Share of Br replaced by Cl as a means to set the mean nearest-neighbour distance of CsPbBr3 (cubic perovskite)

At which share of Br replaced by Cl does the mean nearest-neighbour distance of CsPbBr3 (cubic perovskite) come to 3.0661 Å, within 0.0070 Å? This is answered with PET-OMat-S+D3(BJ) in UPET 0.3.1. The available runs are limited to 0, 33.3, 66.7 and 100 %.

The first setting is 0 %. It gives 3.2092 Å. Too high a result at the end of the range leaves only one direction open. The first run gave such a result. The next run therefore uses 33.3 %. It yields 3.1367 Å. By a linear estimate from the last two runs, the target lies at about 66 %. The next run is at 66.7 %, the closest setting. It gives 3.0934 Å. A linear estimate from the last two runs puts the target near 88 %. The closest available setting is 100 %, which gives 3.0682 Å. With this, the target is reached. Four runs were needed in total.